Of 12 crystals that contain aluminium, the one whose maximum zone-centre phonon frequency without LO shift equals 339.02 cm⁻¹ to within 20.00 cm⁻¹ is to be identified. Calculations are done singly, with MACE-MPA-0 using MACE 0.3.16. From previous calculations, the following values of the mean nearest-neighbour distance are known for the candidates.

```
candidate            mean nearest-neighbour distance (Å)
Al2InCuO4 (P-6m2)                                 1.9644
ScAlInN3 (P3m1)                                   2.1876
Al4In3As3P4 (R3m)                                 2.4695
YScAlN3 (Pm)                                      2.1382
VAlC2 (P3m1)                                      1.9336
Ti4AlInC2 (P-6m2)                                 2.3257
Y3Sc2AlN6 (P3m1)                                  2.3012
Al2Ni7Si2 (P-6m2)                                 2.3497
AlCoCu (I4mm)                                     2.4544
MgAl2 (cubic Laves)                               2.8653
Al6AsP2N3 (P3m1)                                  2.0560
Al3GaInN5 (R3m)                                   1.9254
```

Earlier results for crystals that contain aluminium show that those with a larger mean nearest-neighbour distance mostly have a lower maximum zone-centre phonon frequency without LO shift. This trend guides the choice of candidates here.

Starting with Al2InCuO4, the result was 722.73 cm⁻¹. As the value is too high, the search moved to a larger mean nearest-neighbour distance, choosing Al4In3As3P4 (2.4695 Å). The calculation gave 415.55 cm⁻¹. The value lies above the target. The next calculation was for MgAl2, which has a larger mean nearest-neighbour distance (2.8653 Å), and the result was 302.25 cm⁻¹. The search ends here without a match. On the results so far and the rule that guided the search, the wanted crystal should have a mean nearest-neighbour distance between 2.4695 Å and 2.8653 Å, yet none of the untried candidates falls in that range. The closest result was that of MgAl2, at 302.25 cm⁻¹.